# Screening of crystals with the zinc-blende structure by cohesive energy

The aim is to identify which of 11 crystals with the zinc-blende structure has a cohesive energy of 4.4 eV/atom within 0.1 eV/atom. Candidates are calculated one after another with AFQMC in the unnamed code with VASP 6.6.1.

The volume per atom of each candidate, known from earlier calculations, is listed below.

| candidate | volume per atom (Å³) |
|---|---|
| AlAs | 22.913 |
| CdS | 24.943 |
| GaSb | 28.109 |
| ZnTe | 28.217 |
| GaAs | 22.588 |
| InP | 25.243 |
| PbTe | 47.143 |
| GeC | 11.930 |
| CdTe | 34.331 |
| SiGe | 21.139 |
| ZnSe | 22.677 |

Among crystals with the zinc-blende structure, earlier results show that the cohesive energy is mostly lower where the volume per atom is larger. The candidates are chosen with this in mind.

As the first candidate, CdS is calculated, and its cohesive energy comes out as 2.9 eV/atom. A smaller volume per atom is sought in the next candidate because the last result lies below the target. This leads to GeC, with 11.930 Å³, which gives 5.5 eV/atom. From the last two results, a linear estimate points to a volume per atom of roughly 17.435 Å³. Among those left, SiGe is closest with 21.139 Å³. It returns 4.4 eV/atom. This crystal is therefore accepted as the one looked for, and the search is concluded.